## Search for the pressure that gives Zr3Ag3Hg2 (Pmm2) a target mean nearest-neighbour distance

At which pressure does Zr3Ag3Hg2 (Pmm2) have a mean nearest-neighbour distance of 2.9428 Å? A deviation of up to 0.0030 Å is accepted. The search uses PET-MAD-S 1.6 calculations run in UPET 0.3.1. Runs are possible only at the following settings: 0, 2, 4 and 8 GPa.

Run 1: 0 GPa. Result: 2.9562 Å. The last result was too high. It follows from physics that pressure usually brings the atoms closer together. The search accordingly proceeds to 4 GPa. The run gives 2.9282 Å. The last two results define a straight line. It meets the target near 1.9 GPa. The next run is at 2 GPa, the nearest available setting, and gives 2.9416 Å. The tolerance is met. The search concludes with three runs in total.